The question in this section is which of 13 crystals that contain indium has a minimum direct gap of 0.350 eV, to within 0.060 eV. The minimum direct gap was calculated one candidate at a time with B3LYP in PySCF. Prior to the calculations reported here, each structure was relaxed with PBE.

The mean atomic mass of each candidate is already known and is listed in the table below.

```
candidate     structure  mean atomic mass (u)
GaInSbAs           P3m1                    95
AlIn3Sb3As          R3m                   101
In3Sb2P           I-4m2                   103
In2AsP             P3m1                    84
AlInBiAs            R3m                   106
In2CdSe4          I-42m                    94
In3AsP2            P3m1                    80
AlIn2As2P          P3m1                    73
Al3InAs4          P-43m                    62
AlIn3AsP3           R3m                    67
AlInSbAs            R3m                    85
InN         zinc blende                    64
AlInSbAs           P3m1                    85
```

Earlier results for crystals that contain indium show that those with a higher mean atomic mass mostly have a smaller minimum direct gap, and this was used to guide the choice of candidates.

The search started with In2CdSe4, giving a minimum direct gap of 1.815 eV. Since the result is too high, I moved to AlInBiAs, whose mean atomic mass is higher at 106 u, and this gives 0.355 eV. This lies close enough to the target of 0.350 eV, so the search ended with this crystal after two runs.